**The pressure at which CoMo2 (fluorite) has the wanted density**

The question is which pressure gives CoMo2 (fluorite) a density of 9.403 g/cm³, to within 0.010 g/cm³. I answered it with LDA calculations in VASP 6.6.1. Runs are only available at 0, 1.5, 3 and 6 GPa.

I started at 6 GPa and got 9.543 g/cm³. The value is too high, and since pressure raises the density, the next run uses 1.5 GPa. It gives 9.377 g/cm³.

With the target between the runs at 1.5 GPa and 6 GPa, the next run is at 3 GPa, giving 9.433 g/cm³. The target of 9.403 g/cm³ lies between the results for 1.5 GPa and 3 GPa, which are adjacent settings, yet neither is within the tolerance. 1.5 GPa comes closest at 9.377 g/cm³. Linear interpolation puts the crossing near 2.2 GPa.